The question is what pressure brings the mean nearest-neighbour distance of WMoS4 (C2/m) to 2.3842 Å, give or take 0.0009 Å. It is settled by PBE+D3(BJ) calculations in the unnamed plane-wave code. The choice is restricted to 0, 1.5, 3 and 6 GPa.

At 0 GPa, the first calculation gives 2.4019 Å. So far the result is too high. It is known that pressure usually brings the atoms closer together. The search therefore moves to 1.5 GPa, which gives 2.3971 Å. The last two runs, joined by a straight line, point to about 5.5 GPa. The run is made at 6 GPa, the nearest setting, and gives 2.3846 Å. This is close enough, and the search ends.